Which of 9 crystals that contain arsenic reaches a density of 5.514 g/cm³, within 0.070 g/cm³? We answer this with HSE06 in the unnamed code, calculating one candidate at a time.

The table below lists the mean atomic mass of each candidate, which is already known.

| candidate | mean atomic mass (u) |
|---|---|
| Ga2AsP (P4/mmm) | 61 |
| InAs (zinc blende) | 95 |
| AlAs (zinc blende) | 51 |
| GaBAs2 (I-42d) | 58 |
| Al2InAs3 (Imm2) | 66 |
| Al3As2N (P3m1) | 41 |
| InAs (wurtzite) | 95 |
| BAs (zinc blende) | 43 |
| Ca2AsI (R-3m) | 70 |

Earlier results for crystals that contain arsenic show that those with a higher mean atomic mass mostly have a higher density. This guides the choice among the candidates.

We start with GaBAs2, whose density comes out as 5.396 g/cm³. That is too low, so the next candidate has a higher mean atomic mass: Al2InAs3, at 66 u. It gives 4.436 g/cm³. Contrary to the rule of thumb, Al2InAs3 moves the result away from the target, so the mean atomic mass does not tell the whole story. To raise the value, the next candidate is InAs (zinc blende), with a higher mean atomic mass of 95 u. It gives 5.532 g/cm³. This crystal reaches the target of 5.514 g/cm³ within the tolerance, and the search stops.